**Tuning the band gap of BiSbSe3 (R3m) by pressure**

The question here is which pressure gives BiSbSe3 (R3m) a band gap of 0.211 eV, within 0.010 eV, and we settled it with r2SCAN calculations in VASP. The available runs are restricted to 0, 2, 4 and 8 GPa, and intermediate settings were not computed.

We started at 2 GPa, which gives 0.233 eV. As the result is too high and the direction is not yet known, a second run at 8 GPa followed, giving 0.000 eV. Between 2 GPa and 8 GPa the value passes the target, so 4 GPa is chosen next. The result is 0.205 eV. This is within the tolerance, which ends the search after three runs.